## Finding the share of Rh replaced by In at which CuRhO2 (R-3m) reaches a target lattice parameter c

Finding the share of Rh replaced by In at which the lattice parameter c of CuRhO2 (R-3m) is 5.95 Å, within 0.01 Å, took several LDA calculations in Quantum ESPRESSO 7.5, which I describe below. Runs are possible only at 0, 33.3, 66.7 and 100 %, so that is the set of settings to choose from.

My starting point was 33.3 %, and the result there was 5.91 Å. This was below the target, but with only one run I could not tell which direction to take, so I tried 100 % next and got 6.00 Å. The last two runs, joined by a straight line, point to about 63 %. I ran the nearest setting available, 66.7 %, which came out at 5.95 Å. Since this lies within the tolerance, the search was complete after three runs.

Below is the full list of those runs, kept in the order in which they were made.

\begin{tabular}{lr}
\hline
share replaced (\%) & c (Å) \\
\hline
33.3 & 5.91 \\
100 & 6.00 \\
66.7 & 5.95 \\
\hline
\end{tabular}